### Setting the lattice parameter a of ZrTi5 (P-6m2) with the pressure: a worked example

We want the lattice parameter a of ZrTi5 (P-6m2) to equal 2.938 Å, within 0.005 Å. The setting we vary is the pressure. Each run is a MACE-MPA-0 calculation in MACE. Keep in mind that only a few settings are available. They are 0, 5, 10 and 20 GPa.

At 0 GPa, the first calculation yields 2.971 Å. The current value is too high. Here the physics helps, since pressure usually shortens the lattice parameters. The next setting is therefore 5 GPa. It gives 2.937 Å. That is what we wanted. The target of 2.938 Å is reached within the tolerance, and the search ends after two runs. One last step is an interpolation between the runs. By that estimate, exactly 2.938 Å lies at about 4.85 GPa.